Target: an effective electron mass of 1.23 mₑ ± 0.01 mₑ for TiRuO3 (R3c). Setting varied: pressure. Method: PW91, run in SIESTA. The accessible settings are limited to 0, 2.5, 5 and 7.5 GPa.

At 0 GPa the first run gives 1.38 mₑ. With the first run at the edge of the range already too high, the remaining candidates all lie on one side. The next is 5 GPa, with 1.28 mₑ. A linear estimate from the last two runs gives about 7.5 GPa. The next run uses the nearest setting, 7.5 GPa, and gives 1.23 mₑ. This matches the target of 1.23 mₑ within the tolerance, so the search ends after three runs.